The goal is a crystal with a Debye temperature of 303.5 K, within 10.0 K. The candidates are 13 crystals of two elements. We compute them one after another with PET-OMat-S in UPET 0.3.1.

Each candidate is listed with its known mean atomic mass.

```
candidate             mean atomic mass (u)
Al2Pt (antifluorite)                  83.0
CoAu3 (Cu3Au type)                   162.5
ZnTe (rock salt)                      96.5
Al5Co (P2/m)                          32.3
VPt4 (I4/m)                          166.3
TaP (rock salt)                      106.0
PtRh7 (Fmm2)                         114.4
Co2Cu (C2/m)                          60.5
RhSi (P2_13)                          65.5
VH2 (fluorite)                        17.7
Mn8N (Fm-3m)                          50.4
ScSe (rock salt)                      62.0
GaFe (CsCl type)                      62.8
```

Among crystals of two elements, those with a higher mean atomic mass mostly have a lower Debye temperature, according to earlier results. The search uses this trend.

1. Our first candidate, Co2Cu, yields 432.7 K.
2. The value lies above the target, so we move to a higher mean atomic mass. ZnTe has 96.5 u and gives 232.6 K.
3. Fitting a straight line to the last two results gives a mean atomic mass of about 83.7 u. Of the candidates left, Al2Pt lies closest with 83.0 u. The calculation returns 208.0 K.
4. Contrary to the trend, Al2Pt takes us further from the target. This shows that the mean atomic mass does not decide everything. We continue. Since the value is below the target, we try ScSe, with a lower mean atomic mass of 62.0 u. This gives 298.0 K.

This lies within the tolerance, so this crystal is the one looked for.